Target: uniaxial stress of Si4GeC3 (P-43m) equal to -5.96 GPa within 0.60 GPa, varying strain along [111] under uniaxial stress. Method PBE, code VASP. There are no runs outside -2, -1, +1 and +2 %, so intermediate settings cannot be checked.

The initial calculation at +2 % gives 6.05 GPa. Current result: too high. More stretching needs more tensile stress, so the correction points one way, and -1 % is the next run. It gives -2.98 GPa.

A straight-line estimate through the last two runs gives about -2.0 %. Running the nearest setting, -2 %, yields -6.18 GPa. This meets the target within the tolerance. Total: three runs.